We look for the share of Ga replaced by Sn that brings the lattice parameter c of AlGa2N3 (Imm2) to 4.5479 Å, within 0.0050 Å, using PBEsol calculations in the unnamed code. We can compute the crystal only at 0, 5.56, 10 and 25 %.

The search opens at 5.56 % with a result of 4.4798 Å.

We are below the target but cannot yet tell which way to move, so the next run uses 25 % and returns 4.5486 Å.

That meets the target of 4.5479 Å within the tolerance, so no further runs are needed.

An interpolation between the runs places exactly 4.5479 Å near 24.80 %.